## Finding the thickness of a film with (110) faces that gives ZnTe (zinc blende) the wanted minimum direct gap

This memo tracks a search on ZnTe (zinc blende). The thickness of a film with (110) faces is varied until the minimum direct gap is 2.54 eV within 0.05 eV. All runs use WC in GPAW. Structures were not relaxed in these runs. They had been relaxed earlier with PBE. We can run at 4.4, 6.5, 8.7 and 10.9 Å and at no other setting.

We begin at 6.5 Å and get 1.82 eV. That is too low. One run does not show which way to go, so a second run is made at 4.4 Å. It gives 2.51 eV. That meets the target of 2.54 eV within the tolerance. No further runs are needed.